# Which of the crystals of space group P4/mbm meets the density target

Using r2SCAN in VASP 6.6.1, candidates from 9 crystals of space group P4/mbm are calculated in turn to find a density of 6.27 g/cm³, within 0.30 g/cm³.

Candidates with their known mean atomic mass:

```
candidate  mean atomic mass (u)
Rb3SiH7                    26.5
Al2Mo3                     68.4
Sr2MgWO6                   47.9
Nb3B2                      60.1
Lu2Pd2Sn                  136.3
Lu2Pd2Si                  118.2
K3SiF7                     25.3
Zn3Ge2                     68.3
LiSc2Ga2                   47.3
```

The choice follows earlier results for crystals of space group P4/mbm: those with a higher mean atomic mass mostly have a higher density as well.

Nb3B2 is calculated first and gives 7.87 g/cm³. Since the value is too high, LiSc2Ga2 is tried next for its lower mean atomic mass of 47.3 u. It gives 4.08 g/cm³. The last two results give a linear estimate of about 54.7 u for the mean atomic mass. Among the remaining crystals Sr2MgWO6 is closest, at 47.9 u. It gives 6.28 g/cm³. Found after three runs: this crystal is within the tolerance of the target value.